Using PET-MAD-S 1.6 in UPET 0.3.1, we calculate the maximum zone-centre phonon frequency without LO shift of 8 crystals of space group P2/m one after another until one reaches 453.2 cm⁻¹ within 20.0 cm⁻¹. The following table gives the bulk modulus of each candidate as obtained in earlier calculations.

\begin{tabular}{lr}
\hline
candidate & bulk modulus (GPa) \\
\hline
YAl2InN4 & 206.8 \\
CaZn2AsP & 58.4 \\
Y5InN6 & 156.2 \\
Cs5RbBr6 & 13.8 \\
V6CN5 & 276.2 \\
Ta5NbV2C8 & 248.1 \\
Sc5GaN6 & 203.9 \\
Zr4Si3Ge & 102.1 \\
\hline
\end{tabular}

The choice follows a trend from earlier results for crystals of space group P2/m: those with a higher bulk modulus mostly show a higher maximum zone-centre phonon frequency without LO shift.

1. The search begins with CaZn2AsP, which yields 286.7 cm⁻¹.
2. Since the result is too low, the next candidate has a higher bulk modulus. For Y5InN6 (156.2 GPa), we obtain 574.7 cm⁻¹.
3. The straight line through the last two results meets the target at a bulk modulus of about 114.9 GPa, so Zr4Si3Ge, with 102.1 GPa, comes next. It gives 342.2 cm⁻¹.

Search terminated without result. From the results so far and the search rule, the sought crystal should have a bulk modulus between 102.1 GPa and 156.2 GPa. None of the untried candidates falls in this interval. Closest value obtained: 342.2 cm⁻¹, for Zr4Si3Ge.